## Searching crystals that contain magnesium for a chosen longitudinal speed of sound

Using SevenNet-l3i5+D3(BJ) in SevenNet, we will calculate the longitudinal speed of sound of 12 crystals that contain magnesium one by one until we find one at 3.50 km/s, allowing a deviation of 0.20 km/s. Since the mean nearest-neighbour distance of each candidate was calculated earlier, we can list it right away:

```
candidate      structure  mean nearest-neighbour distance (Å)
LaMg2TaO6           C2/m                                2.012
Mg3ZnCd2Se3S3       P31m                                2.451
Mg2GeSnO6             Cc                                1.879
Mg2SiCO6             R32                                1.559
Mg4ZnCdTe6            Cm                                2.740
Mg4CdO5             Immm                                2.102
Mg2CdHg2S5         I-4m2                                2.494
MgZnGe2O6         Pmc2_1                                1.930
Mg2ZnO3           P2_1/m                                2.108
MgSc2PbO6           Imm2                                2.053
Mg2SiGeN4             Pc                                1.842
MgHgS2              P3m1                                2.473
```

Earlier results for crystals that contain magnesium show that those with a larger mean nearest-neighbour distance mostly have a lower longitudinal speed of sound. We can use this to guide the choice.

The first candidate is MgSc2PbO6, and its longitudinal speed of sound comes out as 6.22 km/s. Because the result is too high, we choose MgHgS2, whose mean nearest-neighbour distance of 2.473 Å is larger. Its result is 3.86 km/s. Next, we draw a straight line through the last two results. It meets the target near a mean nearest-neighbour distance of 2.537 Å, so we take Mg2CdHg2S5, the closest remaining candidate at 2.494 Å, and get 3.87 km/s. Here Mg2CdHg2S5 breaks the rule of thumb, since its result lies further from the target. This shows that mean nearest-neighbour distance is not everything, so we keep searching. Because the result is too high, we choose Mg4ZnCdTe6, whose mean nearest-neighbour distance of 2.740 Å is larger. Its result is 3.55 km/s. This is the crystal we were looking for, so the search is finished.